### Volume per atom of crystals that contain sodium: search for a set value

We seek, among 13 crystals that contain sodium, one whose volume per atom is 28.1 Å³ within 0.8 Å³, calculating the volume per atom of one candidate at a time with PBEsol in VASP.

Already available for all candidates is the mean atomic mass:

```
candidate     structure  mean atomic mass (u)
Na2GaTlF6         Fm-3m                 43.41
Na3Ga         ReO3 type                 34.67
NaRhTe            P-6m2                 84.50
NaCl                R3m                 29.22
NaLiZnS2           P3m1                 31.89
Na2Au            I4/mcm                 80.98
NaB           rock salt                 16.90
NaScTe2          P4/nmm                 80.79
NaI                  P1                 74.95
BaNaIrH6          F-43m                 39.84
Na2ZnF4             I-4                 26.76
Na2S       antifluorite                 26.01
NaHF2              R-3m                 15.50
```

Among crystals that contain sodium, a higher mean atomic mass has mostly gone with a larger volume per atom in earlier results. The choice of candidate follows this trend.

Starting with BaNaIrH6, the volume per atom comes out as 12.9 Å³. Too low, so a crystal with a higher mean atomic mass is next: NaScTe2, with mean atomic mass 80.79 u. It gives 28.0 Å³. The target is 28.1 Å³, and this crystal meets it. Total: two runs.